Runs with PET-OMAD-S in UPET are used to find the share of Hf replaced by Zr at which Hf4CN3 (C2/m) reaches a lattice parameter a of 10.6541 Å. A deviation of up to 0.0020 Å is accepted. Calculations can be done for 0, 6.25, 12.5 and 25 % and for no other setting.

A run at 6.25 % comes first. It gives 10.6207 Å.

This is too low. One run does not show which way to go. A second run at 25 % gives 10.6539 Å.

This result meets the target. The search stops after two runs.